The task in this exercise is to find the biaxial strain in its plane that brings the band gap of BiSbTeSe2 (single layer) to 0.83 eV, to within 0.01 eV, using PW91 as implemented in FLEUR. These values were computed on structures relaxed beforehand with PBE. Calculations are available only at the following settings: 0, +1, +2 and +3 %.

We begin at +3 % and obtain 0.68 eV.

Here the first result is too low, and it came from an extreme setting. That leaves settings on one side only. Taking +1 % next, we obtain 0.77 eV.

The linear estimate from the last two runs is about -0.3 %. Taking the nearest setting, 0 %, we find 0.83 eV.

We have reached the target of 0.83 eV within the tolerance, so we stop.